For NaSbTe2 (R-3m), the strain along [0001] under uniaxial stress is sought at which the density equals 5.366 g/cm³, with a tolerance of 0.006 g/cm³. The values are obtained from calculations with PBEsol in VASP 6.6.1. The set of permitted settings comprises 0, +1.2, +2.4 and +3.6 % and nothing beyond these.

The search begins at +3.6 %, where the result is 5.280 g/cm³. The result so far is too low. The relation that stretching a crystal usually lowers its density determines the side on which the search continues, and the calculation at +2.4 % yields 5.313 g/cm³. A straight line fitted to the last two values meets the target at approximately +0.5 %. The run at 0 %, the setting closest to this estimate, returns 5.378 g/cm³. The results at 0 % and +2.4 % fall on either side of the target, so the search continues at +1.2 %, which lies between them. The value obtained is 5.346 g/cm³. Although the results for the adjacent settings 0 % and +1.2 % enclose the target of 5.366 g/cm³, both lie outside the tolerance. Of the two, 0 % gives the closer value, 5.378 g/cm³. On a linear interpolation the target would be reached at about +0.5 %.